This section searches for the share of Ga replaced by Al that brings the density of Ga4AsP3 (Amm2) to 3.65 g/cm³, to within 0.09 g/cm³, using PBEsol calculations in VASP 6.6.1. For this question the available settings are 0, 25, 50, 75 and 100 %. No other values can be computed.

The first run, at 100 %, gives 2.72 g/cm³. A result below the target from the first run, made at an extreme setting, leaves only one side of the range to explore. The search therefore moves to 50 %, where the value is 3.59 g/cm³. This is within the tolerance of the target, so the search ends after two runs.